Calculations with GFN1-xTB in tblite 0.8.0 are used to identify which of 11 crystals of space group Pm has a bulk modulus of 65.17 GPa, within 1.00 GPa. The candidates are treated one at a time.

The table below gives, for each candidate, the mean nearest-neighbour distance from earlier calculations.

```
candidate     mean nearest-neighbour distance (Å)
Si6SnC                                      2.208
Al8As3P5                                    2.386
AlGa7SbAs5P2                                2.464
SiGe4Sn2Pb                                  2.552
Ga8As3P5                                    2.449
In8As5P3                                    2.596
Si5Ge2Sn                                    2.436
AlGa5As5N                                   2.338
ZrSi4GeN8                                   1.775
In6AsP5                                     2.585
In8As3P5                                    2.589
```

Earlier results for crystals of space group Pm show that those with a larger mean nearest-neighbour distance mostly have a lower bulk modulus. This guides the choice of candidates.

1. Starting with Si6SnC, the calculation gives a bulk modulus of 97.29 GPa.
2. As the value exceeds the target, the next candidate is chosen with a larger mean nearest-neighbour distance. This is In6AsP5 (2.585 Å), which yields 65.26 GPa.

This crystal is the one looked for, and no further candidates need to be examined.